This workflow searches for the share of K replaced by Na that brings the volume per atom of K5CuSb2 (R-3m) to 35.812 Å³ (tolerance 0.500 Å³). Each run is a SevenNet-0 calculation in SevenNet. Only the settings 0, 20, 60, 80 and 100 % are available for runs in this workflow.

We start at 20 %, which gives 34.386 Å³.
Since the value is too low and one run gives no sense of direction, 60 % is tried next. The result is 30.326 Å³.
The last two runs, joined by a straight line, point to about 6 %. Running at the nearest available setting, 0 %, gives 35.766 Å³.
This meets the target of 35.812 Å³ within the tolerance, which concludes the search.